Locating the thickness of a film with (100) faces that gives LiIr3 (Imm2) a chosen density of states near the Fermi level

Target: a density of states near the Fermi level of 0.871 states/eV per atom for LiIr3 (Imm2), within 0.005 states/eV per atom. The setting varied is thickness of a film with (100) faces, and each run uses PBEsol in Quantum ESPRESSO. Runs can be performed only at 4, 5.3, 6.7 and 8 Å.

Starting at 4 Å gives 1.285 states/eV per atom.

Too high at the first, end-of-range setting. That leaves settings on one side only. The next, 5.3 Å, gives 0.967 states/eV per atom.

The direction is right, the step too small. A run further on, at 8 Å, yields 0.862 states/eV per atom.

Since the results at 5.3 Å and 8 Å bracket the target, 6.7 Å is tried next and gives 0.874 states/eV per atom.

The result is close enough to the target, and no further runs are needed.